**Searching films that contain tungsten for a target density of states near the Fermi level**

Among 15 films that contain tungsten, we seek one whose density of states near the Fermi level equals 0.92 states/eV per atom within 0.02 states/eV per atom. The density of states near the Fermi level is computed with r2SCAN in the unnamed plane-wave code, for a single candidate per run. The following table gives, for each candidate, the mean nearest-neighbour distance as found in earlier calculations.

```
candidate	crystal structure	film	mean nearest-neighbour distance (Å)
W3PC2(11-20)	–	9 Å, P at the surface	2.099
WN(11-20)	WC type	8.5 Å	2.128
W3SeO5(110)	–	10 Å, Se at the surface	2.024
Ta3WMo2(010)	Amm2	9.6 Å	2.613
NbWO4(100)	Cmmm	7.0 Å	1.939
TaW3Mo(010)	Fmm2	6.7 Å	2.708
TaW(010)	P2/m	6.8 Å	2.722
WMoSi3Ge(010)	Amm2	6.9 Å	2.536
WO2(100)	rutile	7.5 Å	1.934
VW3Si6Ge2(100)	C2/m	11.8 Å	2.544
NbWSi2C4(11-20)	P3m1	4.7 Å	1.890
Nb5W2(100)	I4/mmm	6.4 Å	2.664
W4Mo(0001)	R-3m	18.2 Å	2.655
Pt3W(100)	I4/mmm	5.9 Å	2.683
W2MoSi5Ge(010)	Cm	9.1 Å	2.526
```

Previous results for films that contain tungsten suggest a rule we can use here: a larger mean nearest-neighbour distance mostly comes with a higher density of states near the Fermi level. We pick candidates accordingly.

Run 1: TaW3Mo(010), which gives 0.83 states/eV per atom. Too low. The next candidate should have a larger mean nearest-neighbour distance, so we take TaW(010), whose mean nearest-neighbour distance is 2.722 Å. Result: 0.92 states/eV per atom. This crystal is therefore the one we were looking for, and the search ends after two runs.